At which share of Ag replaced by Zn does the lattice parameter a of YAg (CsCl type) reach 4.970 Å, within 0.004 Å? PBEsol calculations in GPAW answer this. The accessible settings are limited to 0, 33.3, 66.7 and 100 %.

The search starts at 33.3 %, which gives 5.034 Å.

This is too high, and a single run does not show which way to go. A second run at 100 % gives 4.972 Å.

This matches the target within the tolerance. The search ends here, after two runs.